**A computational search of crystals that contain scandium for a specified volume per atom**

Which of 9 crystals that contain scandium has a volume per atom of 11.893 Å³, within 0.200 Å³? We calculate the volume per atom one candidate at a time with MACE-MPA-0 in MACE.

Each candidate's mean atomic mass, known in advance, is given in the table.

```
candidate   structure  mean atomic mass (u)
ScBiO3            R32                  60.4
ScCuSeO          Pmm2                  50.9
YSc3AlInN6       Pmm2                  37.5
Sc2NbSbO8          Cm                  36.0
Sc2NbPbO6         R32                  48.6
ScTaO4         Cmc2_1                  48.3
Sc2BiBrO4      P4/mmm                  55.3
Lu2ScAlO6          R3                  51.8
Sc2AlGa2N5        R3m                  32.6
```

Prior data on crystals that contain scandium link a higher mean atomic mass with a larger volume per atom in most cases. This relation directs the search.

First, Sc2BiBrO4 is calculated, yielding 18.610 Å³. The result exceeds the target. We turn to Sc2AlGa2N5, whose mean atomic mass is lower at 32.6 u, and obtain 10.179 Å³. A linear estimate from the last two results places the target near a mean atomic mass of 37.2 u. The closest remaining candidate, YSc3AlInN6 at 37.5 u, yields 11.829 Å³. The search concludes with this crystal, which matches the target.